For Si3Ge4Sn (Amm2), the question is which pressure gives a lattice parameter c of 11.3303 Å within 0.0090 Å. It is answered with PBE calculations, run in GPAW. The choice is limited to 0, 1, 2, 3 and 4 GPa, since these are the only settings at which runs can be made.

The result of the first run, at 0 GPa, is 11.5256 Å. It is known that pressure usually shortens the lattice parameters. As the value obtained so far is too high, the search moves to 2 GPa, and the result there is 11.4105 Å. Drawing a straight line through the two latest points puts the target at roughly 3.4 GPa. At 3 GPa, the nearest available setting, the result is 11.3602 Å. A linear estimate from the last two results places the target near 3.6 GPa, so the next run is at 4 GPa, the closest setting. It gives 11.3135 Å. The target of 11.3303 Å falls between the results for 3 GPa and 4 GPa, which are adjacent settings, and neither result is close enough. Of the two, 4 GPa comes nearest with 11.3135 Å. Interpolating linearly, the target would be met at roughly 3.6 GPa.

For reference, all of these runs are collected in the following table in the order they were carried out.

| pressure (GPa) | c (Å) |
|---|---|
| 0 | 11.5256 |
| 2 | 11.4105 |
| 3 | 11.3602 |
| 4 | 11.3135 |